The aim is to find the shear strain between [1-100] and [11-20] at which the mean nearest-neighbour distance of Ti5TaSi2C4 (P-3m1) reaches 2.1920 Å, to within 0.0010 Å. This is answered with PET-OMat-S calculations in UPET. The available runs are restricted to 0, +2.25, +4.5 and +6.75 %.

The search begins at 0 %, where the value is 2.2218 Å. The first run was made at one end of the range of settings, and its value came out too high. Only settings on one side of it therefore remain, so +2.25 % was run next, giving 2.2115 Å. Fitting a straight line to the last two results puts the target at roughly +6.5 %. The closest setting that can be used is +6.75 %, and it gives 2.1919 Å. The search therefore stops at +6.75 %, where the value of 2.1919 Å meets the target of 2.1920 Å. In all, three runs were needed.